**Searching among crystals of space group C222 for a given formation energy**

Which of 10 crystals of space group C222 has a formation energy of −0.454 eV/atom, within 0.020 eV/atom? The formation energy is calculated for one candidate at a time with PBE in VASP. For each candidate, the volume per atom is already known from earlier calculations:

| candidate | volume per atom (Å³) |
|---|---|
| HfGe2SnO8 | 12.61 |
| Al6P5N | 18.68 |
| Zr2CrSi6 | 15.16 |
| Ta2NbSi6 | 14.68 |
| Mg4MnPt | 19.46 |
| Ti2PdSi3 | 14.73 |
| Ti2NbMoSi8 | 14.15 |
| Al6Sb4AsP | 27.34 |
| La3ScSi4Ge4 | 21.98 |
| In8AuSb | 27.56 |

Among crystals of space group C222, a larger volume per atom has mostly gone with a higher formation energy in earlier results, and the search uses this as a guide.

The search starts with Ta2NbSi6, whose formation energy comes out as −0.504 eV/atom. Too low, so Zr2CrSi6 is tried next, with a larger volume per atom of 15.16 Å³. Its result is −0.391 eV/atom. The result is above the target. The next candidate, Ti2PdSi3, has a smaller volume per atom of 14.73 Å³ and gives −0.463 eV/atom. This is the crystal the search was looking for, found after three runs.